The task was to determine the number of layers that brings the minimum direct gap of SnSeS (P3m1) to 1.180 eV within 0.030 eV. I used PBE+D3 in PySCF for this. The crystal structures had been relaxed beforehand with PBE+D3(BJ). As it stands, we can compute results at 1, 2, 3 and 4 layers and at no other settings.

I began at 3 layers, which gave 0.998 eV. This value is too low. As one run does not show which way to go, I tried 4 layers next, which gave 0.781 eV. This step went in the wrong direction, so I tried 2 layers on the other side. The result was 1.195 eV. With this result the target is met within the tolerance, after three runs.